**Search among crystals of space group Pmm2 for a target longitudinal speed of sound**

A crystal with a longitudinal speed of sound of 3.57 km/s, to within 0.10 km/s, is to be found among 12 crystals of space group Pmm2. Each candidate is calculated in turn with SevenNet-l3i5 in SevenNet.

Known values of the mean atomic mass for the candidates are given in the following table.

```
candidate,mean atomic mass (u)
In4SbAsP2,89.74
CaTi2PbO6,43.90
Zn2Hg2Te3S,118.35
LuYZrTa,134.01
Al4SbAsP2,45.82
TiVN2,31.71
MnFe2Ni5Pd4,73.81
TaMoC2,75.23
Ti2VWSi4,55.36
Al3BAs2P2,37.94
Ga4SbAsP2,67.19
Zr2HfVN4,58.49
```

Earlier results for crystals of space group Pmm2 show that those with a higher mean atomic mass mostly have a lower longitudinal speed of sound. This was used to guide the choice of candidates. Zr2HfVN4 is calculated first. A longitudinal speed of sound of 6.79 km/s is obtained. The last value lies above the target. Moving to a higher mean atomic mass, LuYZrTa (134.01 u) is calculated, and 3.54 km/s is obtained. The target 3.57 km/s is thereby met, so this crystal was taken as the one looked for.